This part looks for a crystal among 12 crystals that contain titanium whose maximum zone-centre phonon frequency without LO shift is 709.85 cm⁻¹, with a tolerance of 20.00 cm⁻¹. Candidates are calculated one after the other with HISS, using the unnamed code. For each candidate, the volume per atom has been calculated before, and the values are given in the table below.

```
candidate          volume per atom (Å³)
Ti3SbO2 (P-3m1)                  12.521
TiMnIrGe (F-43m)                 13.114
HfTi2C3 (Immm)                   10.780
TiO2 (P4_2/mnm)                  10.166
TiGe (NiAs type)                 17.599
Ti2In (P6_3/mmc)                 18.071
Ti2SiGeO8 (I-4m2)                 9.834
TiAlCu2 (P4/mmm)                 13.758
Ti2VC3 (Immm)                     9.377
TiS2 (rutile)                    19.270
TiAlPt2 (P4/mmm)                 14.521
TiSn (NiAs type)                 21.894
```

For crystals that contain titanium, previous calculations suggest that a larger volume per atom usually goes together with a smaller value of the maximum zone-centre phonon frequency without LO shift. The search made use of this trend.

Starting with TiS2, the maximum zone-centre phonon frequency without LO shift comes out as 428.01 cm⁻¹.

The result lies below the target, so TiAlPt2 is tried next, as its volume per atom is smaller (14.521 Å³). It gives 380.16 cm⁻¹.

The result for TiAlPt2 moved away from the target, against the rule of thumb, so the volume per atom is not all that counts. The search goes on from here. Since the result is below the target, a crystal with a smaller volume per atom is chosen next. This is Ti2VC3, whose volume per atom is 9.377 Å³, and it gives 743.80 cm⁻¹.

A straight line through the two latest results points to a volume per atom near 9.857 Å³. The remaining candidate closest to this is Ti2SiGeO8 (9.834 Å³). The calculation yields 1021.90 cm⁻¹.

Against the rule of thumb, Ti2SiGeO8 gives a value further from the target. So the volume per atom is only a rough guide, and more candidates are tried. Since the result is above the target, a crystal with a larger volume per atom is chosen next. This is TiMnIrGe, whose volume per atom is 13.114 Å³, and it gives 302.79 cm⁻¹.

The last two results give a straight line. The target lies at a volume per atom of about 11.257 Å³. Of the candidates left, HfTi2C3 is closest (10.780 Å³). It gives 719.31 cm⁻¹.

This matches the target of 709.85 cm⁻¹ within the tolerance, so the search among the crystals ends here.